The question addressed was at which pressure the volume per atom of SnAs (rock salt) attains 23.34 Å³, within 0.06 Å³. It was answered by PBEsol calculations performed with VASP. Calculations can be performed only at the following settings: 0, 1, 2, 3 and 4 GPa.

Initially, 3 GPa was used, and 22.48 Å³ was obtained.

A value that is too low has been obtained up to this point. Since pressure lowers the volume per atom, the setting 2 GPa is selected next, and the result is 22.75 Å³.

According to a straight line through the last two runs, the target lies at about -0.2 GPa. The closest setting available, 0 GPa, gave 23.34 Å³.

The target of 23.34 Å³ is thus met within the tolerance, and the search is ended after three runs.